Using VASP 6.6.1 with PBE, we determined which share of Ge replaced by Si brings the effective electron mass of Ge3SnO8 (C2/m) to 0.35 mₑ, allowing a deviation of 0.01 mₑ. Runs are available at 0, 33.3, 66.7 and 100 % and at no other settings.

At 33.3 %, the calculated value is 0.24 mₑ. Since the first value is below the target and its dependence on the setting is not yet known, a second run at 0 % was made. The result is 0.19 mₑ. The last step went in the wrong direction, so the next run was made on the other side, at 100 %. It gives 0.35 mₑ. This lies within the tolerance, and the search ends here.